The task is to find the biaxial strain in the (010) plane at which the band gap of MgPb2TeSe2 (Imm2) reaches 0.55 eV, within 0.01 eV. We answer this with PBEsol calculations in VASP. Only the settings -1.5, -0.75, 0, +0.75 and +1.5 % can be used for runs.

At 0 %, the first calculation gives 0.61 eV.
The value is too high. With only one run we cannot tell the direction, so we try -0.75 % next and get 0.55 eV.
Since this is close enough to 0.55 eV, within the tolerance, no further runs are needed. The search took two runs in total.